Among 9 crystals that contain vanadium, the aim is a maximum zone-centre phonon frequency without LO shift of 768.8 cm⁻¹ within 8.0 cm⁻¹. Candidates are calculated one after another with PET-OMAD-S in UPET 0.3.1. Known values of mean nearest-neighbour distance, from earlier calculations, are collected in the table below for all candidates.

| candidate | structure | mean nearest-neighbour distance (Å) |
|---|---|---|
| Ta4V6SiGe | P-3m1 | 2.568 |
| V6SiAs | Pm-3 | 2.379 |
| Ti2NbVSi4 | Pmmm | 2.534 |
| TaNb2VS10 | Cm | 2.308 |
| VZn2BAs4 | I-4 | 2.209 |
| TiVSi4 | Amm2 | 2.462 |
| TaV2 | cubic Laves | 2.635 |
| VAl3 | I4/mmm | 2.640 |
| V2WC3 | P-62c | 2.117 |

In earlier results for crystals that contain vanadium, those with a larger mean nearest-neighbour distance were mostly the ones with a lower maximum zone-centre phonon frequency without LO shift. This is used to pick the next candidate.

First comes Ta4V6SiGe, whose maximum zone-centre phonon frequency without LO shift comes out as 423.9 cm⁻¹. This is too low, so a crystal with a smaller mean nearest-neighbour distance comes next: V2WC3, whose mean nearest-neighbour distance is 2.117 Å. It gives 772.4 cm⁻¹. With this crystal found, the search is complete after two runs.